## Tuning the volume per atom of Nb3ReSe4S4 (P3m1) by biaxial strain in the (0001) plane

At which biaxial strain in the (0001) plane does the volume per atom of Nb3ReSe4S4 (P3m1) reach 19.275 Å³, within 0.070 Å³? Calculations with PBE+D3(BJ) in GPAW answer this. The settings available for runs are -2, -1, 0, +1 and +2 %, and no others.

The first run, at 0 %, gives 19.428 Å³. The value so far is too high. We know that stretching a crystal usually gives it more volume. This points to -1 % as the next setting. It gives 19.081 Å³. No setting meets the target. The results for the neighbours -1 % and 0 % bracket 19.275 Å³, but both miss the tolerance. The nearest is 0 %, at 19.428 Å³. Linear interpolation puts the target near -0.4 %.